**Pressure needed for a given density of NiPtRu2 (P2/m)**

For NiPtRu2 (P2/m), the pressure is adjusted until the density comes to 14.469 g/cm³, within 0.030 g/cm³. The density is calculated with PBE in GPAW. Runs are available only at 0, 3, 6 and 12 GPa.

Run one is at 0 GPa and gives 13.902 g/cm³. The last result was too low. The next setting was chosen on the side indicated by a known effect. That effect is that pressure raises the density. With 6 GPa, the value is 14.205 g/cm³. A straight line through the last two results meets the target near 11.2 GPa. The run at 12 GPa gives 14.486 g/cm³. The search finished after three runs. The last result is within the tolerance.